Which share of Br replaced by I gives CsRbBrCl (P4mm) the density we want?

For CsRbBrCl (P4mm), which share of Br replaced by I gives a density of 4.14 g/cm³, within 0.01 g/cm³? I find out by running PBEsol calculations in ABINIT. You can choose among 0, 33.3, 66.7 and 100 %, since these are the settings at which runs can be done.

Starting at 100 %, I obtain 4.20 g/cm³. My first run already used a setting at one end of the range, and its value came out too high. That leaves only settings on one side, so I try 66.7 % next. It gives 4.14 g/cm³. That is close enough to 4.14 g/cm³, and the search ends.